PW91 calculations in FLEUR, one candidate at a time, seek an effective electron mass of 0.894 mₑ (within 0.050 mₑ) among 14 crystals that contain oxygen. Before these calculations, each structure was relaxed with PBEsol.

Earlier calculations provide the band gap of every candidate, listed below.

| candidate | band gap (eV) |
|---|---|
| Lu2Zr2O7 (Fd-3m) | 2.119 |
| Ba2TiPbO6 (P4/mmm) | 0.785 |
| Li5AgSO2 (P4/mmm) | 2.561 |
| K2NbBiO6 (Fm-3m) | 0.473 |
| ZrSnPb2O6 (P4/mmm) | 2.422 |
| ZrSiO4 (Cmmm) | 1.473 |
| LaLuSc2O6 (R3) | 4.070 |
| Na2NbBiO6 (R-3) | 1.141 |
| Ca2ZrHfO6 (P4/mmm) | 3.498 |
| HfTiSn2O8 (P-1) | 2.110 |
| ZrSnO4 (Cmmm) | 2.217 |
| LaAlO3 (R-3c) | 4.059 |
| YAlO3 (Imma) | 4.450 |
| LaLuAl2O6 (R32) | 4.939 |

Among crystals that contain oxygen, those with a larger band gap have mostly had a larger effective electron mass in earlier results, and the choice of candidates follows this.

First candidate: ZrSnPb2O6, giving 0.285 mₑ. Too low, hence a larger band gap. LaLuSc2O6, at 4.070 eV, gives 1.594 mₑ. A straight line through the last two results puts the target at a band gap of about 3.189 eV. Of those left, Ca2ZrHfO6 comes nearest (3.498 eV) and gives 0.516 mₑ. By a straight line through the last two results, the target lies at a band gap of about 3.699 eV. LaAlO3 (4.059 eV) is nearest and yields 0.891 mₑ. This crystal meets the target 0.894 mₑ within the tolerance and ends the search after four runs.